Which of 11 crystals of space group Pm has a lattice parameter b of 3.89 Å, within 0.02 Å? To answer this, we calculate the lattice parameter b with Stillinger-Weber in LAMMPS 22 Jul 2025, one candidate at a time. For each candidate we already know the mean atomic mass, as the following table shows.

| candidate | mean atomic mass (u) |
|---|---|
| Zn2SeS | 60.4 |
| Cd8Se3S5 | 81.0 |
| Zn2Cd2TeSe3 | 90.0 |
| ZnCd7TeSe3S4 | 84.1 |
| Zn4TeSeS2 | 66.5 |
| Cd2Hg2TeSe3 | 123.8 |
| Zn8SeS7 | 51.7 |
| Cd3HgTe2Se2 | 118.9 |
| ZnCd3TeSe2S | 90.0 |
| Zn7HgSeS7 | 60.1 |
| Cd3HgTe3S | 119.1 |

The choice is guided by earlier results for crystals of space group Pm. In these, a higher mean atomic mass mostly comes with a larger lattice parameter b.

For the first candidate, Zn8SeS7, the lattice parameter b is 3.85 Å.

Below the target: a higher mean atomic mass is needed, and Zn7HgSeS7, at 60.1 u, gives 3.89 Å.

Since the result lies within the tolerance of the target, this is the crystal we were searching for.